It was to be found at which share of Pt replaced by Ag the distance to the site's neighbours of PtSn (NiAs type) comes to 2.7520 Å, within 0.0060 Å. For this, calculations were run with r2SCAN in VASP 6.6.1. Calculations are restricted to the settings 0, 6.25, 12.5 and 25 %, and no others can be run.

First, a run at 12.5 % was made, giving 2.8108 Å. Too high a value was obtained, and one run does not show which way to go. A second run at 25 % gave 2.8644 Å. The step took the value further from the target, so 0 %, on the opposite side, was tried next. It gave 2.7522 Å. With this result the target of 2.7520 Å is reached within the tolerance, and the search was ended after three runs.